Which of 12 crystals of three elements has a shear modulus of 90 GPa, within 2 GPa? Candidates are run in turn with PET-OMat-S in UPET 0.3.1. Starting point: mean nearest-neighbour distance per candidate, from earlier calculations.

| candidate | mean nearest-neighbour distance (Å) |
|---|---|
| NbPt2Si3 (Pmc2_1) | 2.47 |
| Y3Al5N8 (Cm) | 1.97 |
| AlFe2Co (P4/mmm) | 2.51 |
| Ga2Cu2Pt (R3m) | 2.62 |
| Ga4In3Sb7 (R3m) | 2.74 |
| ZrSn3Se8 (R-3m) | 2.74 |
| Ti2NiRu (P4/mmm) | 2.63 |
| Al4CuIr (P4/mmm) | 2.56 |
| Ca2CoO3 (Immm) | 2.04 |
| Mn2Co2N (Cmmm) | 1.90 |
| NaCoF4 (Cmmm) | 1.97 |
| ZrNiH2 (Cmmm) | 1.98 |

Earlier results for crystals of three elements show that those with a larger mean nearest-neighbour distance mostly have a lower shear modulus. This guides the choice of candidates.

First candidate: Ga2Cu2Pt. Calculated shear modulus: 25 GPa. Since the result is below target, Mn2Co2N is chosen for its smaller mean nearest-neighbour distance of 1.90 Å. It gives 90 GPa. That matches the target of 90 GPa, so this crystal is the one sought. The search is complete after two runs.